Using PBEsol in the unnamed plane-wave code, we look for the pressure at which the density of TiAlW (P-6m2) equals 9.47 g/cm³ to within 0.02 g/cm³. Keep in mind that calculations can be run only at 0, 2.5, 5 and 7.5 GPa, so the answer has to be one of these settings.

We start at 7.5 GPa and obtain 9.60 g/cm³.

The result so far is too high, and pressure raises the density. On that basis the search continues with 2.5 GPa, which returns 9.35 g/cm³.

From the last two runs, a linear estimate gives about 4.9 GPa. At 5 GPa, the nearest available setting, the result is 9.47 g/cm³.

Since this is within the tolerance, we stop here.